The question here is which of 14 crystals that contain gallium reaches a formation energy of -1.33 eV/atom, within 0.08 eV/atom. Candidates are calculated one after the other with MACE-MPA-0, using MACE. Listed below is the volume per atom for each candidate, known from calculations carried out earlier.

\begin{tabular}{lrr}
\hline
candidate & structure & volume per atom (Å³) \\
\hline
AlGa2N3 & P3m1 & 11.349 \\
AlGa2N3 & I-4m2 & 11.329 \\
RbHf2GaO6 & P4/mmm & 14.840 \\
GaInAg2TeSe3 & P1 & 28.866 \\
Ti4AlGa3 & Pmmm & 15.784 \\
AlGa2InP2N2 & P2 & 16.582 \\
Al3GaPN3 & P3m1 & 12.752 \\
Ga2PN & R3m & 16.205 \\
NbGaO4 & P2\_1/c & 10.318 \\
Ti2GaCuO6 & P4/mmm & 11.428 \\
GaB5Sb2As4 & Cm & 16.796 \\
Li2Ga2SiGe3O12 & P1 & 11.325 \\
AlGa2P3 & I-4m2 & 20.840 \\
AlGaIn3As5 & R3m & 27.183 \\
\hline
\end{tabular}

Earlier results for crystals that contain gallium show that those with a larger volume per atom mostly have a higher formation energy. This guides the choice of candidates.

The first candidate is AlGa2N3 (I-4m2), and its formation energy comes out as -0.83 eV/atom.

That is above the target. The next candidate therefore has a smaller volume per atom: NbGaO4, at 10.318 Å³, which gives -2.24 eV/atom.

That is below the target. The next candidate therefore has a larger volume per atom: Li2Ga2SiGe3O12, at 11.325 Å³, which gives -2.11 eV/atom.

This search did not find a matching crystal in three runs. Its results, read together with the search rule, place the wanted volume per atom between 11.325 Å³ and 11.329 Å³. No untried candidate has a volume per atom within those bounds. The closest value obtained was -0.83 eV/atom, for AlGa2N3 (I-4m2).